This search looks for the pressure at which Sc2TiInO6 (R3) reaches a density of 5.017 g/cm³, within 0.008 g/cm³. I ran the calculations with r2SCAN in VASP. In this setup, runs are possible only at 0, 2, 4 and 6 GPa.

Starting point: 0 GPa, result 4.912 g/cm³. The value so far is too low. Since pressure raises the density, I moved to 2 GPa, which gave 4.964 g/cm³. From a straight line through the last two runs I expected the target near 4.0 GPa. The run at 4 GPa, the nearest setting, gave 5.014 g/cm³. The result lies within the tolerance of the target, so no further runs are needed.